Searching crystals that contain tin for a wanted effective hole mass

This search goes through 12 crystals that contain tin to find an effective hole mass of 1.06 mₑ, within 0.08 mₑ. We calculate the effective hole mass with r2SCAN+D3(BJ)-ATM in the unnamed plane-wave code for one crystal at a time.

Earlier calculations give the band gap of each candidate, as the following table lists.

| candidate | structure | band gap (eV) |
|---|---|---|
| Zn2SiSnO6 | R3 | 2.91 |
| CaCdSn2P4 | I-4 | 1.17 |
| HfSnO4 | Pmma | 3.57 |
| Cs4GeSnICl11 | Cm | 1.98 |
| Zn4SiSnO8 | F-43m | 2.08 |
| Sn2O3 | C2/m | 1.60 |
| ZnSn3O4 | P-1 | 1.20 |
| ZrSn3S8 | R-3m | 0.97 |
| HfSiGeSnO8 | Imm2 | 2.85 |
| Sn4Se5S3 | Cm | 1.07 |
| ZnSn3O4 | Fmm2 | 1.50 |
| ZnSn3O4 | Pmm2 | 0.67 |

Earlier results for crystals that contain tin show that those with a larger band gap mostly have a larger effective hole mass, and this guides the choice of the next candidate.

The search starts with Sn4Se5S3, whose effective hole mass comes out as 0.86 mₑ. Since the value is too low, we choose ZnSn3O4 (P-1), with a larger band gap of 1.20 eV. The calculation gives 0.96 mₑ. Too low, so we pick a crystal with a larger band gap, namely ZnSn3O4 (Fmm2) at 1.50 eV. It yields 1.03 mₑ. With this result, the search has found the crystal it needs.